The mean nearest-neighbour distance of NiTe2 (CdI2 type) was to be brought to 2.5031 Å, within 0.0010 Å, by choice of the thickness of a film with (10-10) faces. The runs used PBEsol in VASP 6.6.1. The set of settings was fixed in advance at 6.7, 10, 13.3 and 16.6 Å, so runs could be made at these values only.

The search began at 16.6 Å, which gave 2.5187 Å. After the first run at an extreme setting gave a value that was too high, the search was limited to settings on one side. The result for 10 Å was 2.5036 Å. This was within the tolerance, and the search ended after two runs.